For Cu5Pd (C2/m), which biaxial strain in the (010) plane gives a volume per atom of 12.647 Å³, within 0.020 Å³? We answer this with calculations in VASP 6.6.1, using PBE. Runs are possible at -0.8, 0, +0.8 and +1.6 % and at no other settings.

We begin at +0.8 %, which gives 12.750 Å³. As things stand the result is too high. We know that stretching a crystal usually gives it more volume, and this points towards -0.8 %. That setting gives 12.541 Å³.

Drawing a straight line through the last two results, we expect the target at about +0.01 %. The nearest setting we can use is 0 %. It gives 12.643 Å³. Since this is close enough to 12.647 Å³, the search ends at this point.

All of the runs set out above are collected in the following table, in the order in which they were made.

```
strain (%),volume per atom (Å³)
0.8,12.750
-0.8,12.541
0,12.643
```